### Selecting from crystals that contain phosphorus by band gap

The aim is to find, among 12 crystals that contain phosphorus, a crystal whose band gap is 0.47 eV within 0.10 eV. Each candidate is calculated in turn with PBE in CP2K. The crystal structures were relaxed beforehand with PBEsol.

Known for all candidates is the mean atomic mass, listed here:

| candidate | structure | mean atomic mass (u) |
|---|---|---|
| Cd3SbP | Pmm2 | 97.99 |
| AlPO4 | P-42_1m | 20.33 |
| Hf4P4C | I4/mmm | 94.43 |
| HfSi4GeP8 | I-4 | 43.66 |
| Al5As3P2 | Cm | 42.16 |
| HgP2 | P4_32_12 | 87.51 |
| AgP2 | P2_1/c | 56.61 |
| AlPO4 | P3_121 | 20.33 |
| GaBPN | P3m1 | 31.38 |
| Ga6PN5 | P3m1 | 43.28 |
| Al2In5As6P | Imm2 | 79.18 |
| Y2AlP3 | P-6m2 | 49.62 |

For crystals that contain phosphorus, earlier results show that the band gap is mostly smaller when the mean atomic mass is higher, so the next candidate is chosen with that in mind. HfSi4GeP8 comes first. Its band gap is 0.00 eV. Since the value is too low, GaBPN follows, with its lower mean atomic mass of 31.38 u. The result is 0.53 eV. It is therefore the crystal that was sought, and no further candidates need checking.